The mean nearest-neighbour distance of Mn2AsP (Pmn2_1) as a function of biaxial strain in the (001) plane

A series of PBEsol calculations in Quantum ESPRESSO was undertaken to establish the biaxial strain in the (001) plane at which the mean nearest-neighbour distance of Mn2AsP (Pmn2_1) lies within 0.002 Å of 2.279 Å. The runs are restricted to -3, -1.5, 0, +1.5 and +3 %, and no other settings are available.

The initial run was made at 0 % and produced 2.285 Å. The value obtained so far is too high. Since stretching a crystal usually moves its atoms apart, the next run was made at -3 %, which gives 2.265 Å. A straight line through the last two runs reaches the target at about -0.9 %. The nearest available setting is -1.5 %, which gave 2.275 Å. No setting was found. The settings -1.5 % and 0 % are neighbours, and their results enclose the target of 2.279 Å, but each lies outside the tolerance. The result of -1.5 %, 2.275 Å, is the closer one. By linear interpolation, the target corresponds to approximately -0.9 %.